### Going through films with (10-10) faces to match a surface energy

Let's search 10 films with (10-10) faces for one whose surface energy comes to 1.07 J/m², within 0.05 J/m², calculating one candidate at a time with CHGNet 0.3.0 in the chgnet package. So we start from what earlier calculations give for the mean nearest-neighbour distance of each candidate:

```
candidate          crystal structure    film  mean nearest-neighbour distance (Å)
NiPdSi(10-10)                  P-62m   5.3 Å                                 2.32
FeSb(10-10)                NiAs type   6.8 Å                                 2.54
NaInO2(10-10)                   R-3m   5.7 Å                                 2.15
GaN(10-10)                  wurtzite  11.2 Å                                 1.92
Mg6Te2SeS3(10-10)               P31m  19.2 Å                                 2.51
CrSe(10-10)                NiAs type   6.5 Å                                 2.60
Ni(10-10)                        hcp   4.3 Å                                 2.41
Cd6TeSe2S3(10-10)               P31m  19.5 Å                                 2.59
CrTe(10-10)                NiAs type  14.3 Å                                 2.80
HfN(10-10)                 NiAs type  10.8 Å                                 2.23
```

Here is what guides the choice: among films with (10-10) faces, a larger mean nearest-neighbour distance mostly goes with a lower surface energy, going by earlier results.

The search opens with Mg6Te2SeS3(10-10), with a surface energy of 0.29 J/m². This undershoots. The search turns to NaInO2(10-10), whose mean nearest-neighbour distance is smaller at 2.15 Å. The result is 1.31 J/m². A straight line through the last two results puts the target at a mean nearest-neighbour distance of about 2.23 Å. Of the candidates left, HfN(10-10) is nearest, at 2.23 Å, and gives 1.03 J/m². This is the crystal that meets 1.07 J/m², and we stop.